Finding the shear strain between [110] and [001] that gives ZnS (zinc blende) the wanted minimum direct gap

The question is at which shear strain between [110] and [001] the minimum direct gap of ZnS (zinc blende) reaches 2.15 eV, within 0.01 eV. I answer it with WC calculations in SIESTA 5.4.2. I can run the calculation at 0, +1.5, +3 and +4.5 % and at no other setting.

Starting point: 0 %, with a result of 2.27 eV. The first run was at the end of the setting range, and its value was too high. With only one direction left, I moved to +1.5 %, which gave 2.23 eV. The straight line through the last two results meets the target at about +4.5 %. At +4.5 %, the closest setting, the result is 2.11 eV. From the last two runs, a linear estimate points to about +3.5 %, so I chose +3 % as the nearest available setting. It gives 2.17 eV. The search ends without a match. Between the neighbouring settings +3 % and +4.5 % the result crosses 2.15 eV, but neither run is within tolerance. I record +3 % as the closest, with 2.17 eV, and estimate by straight-line interpolation that 2.15 eV would be reached at about +3.5 %.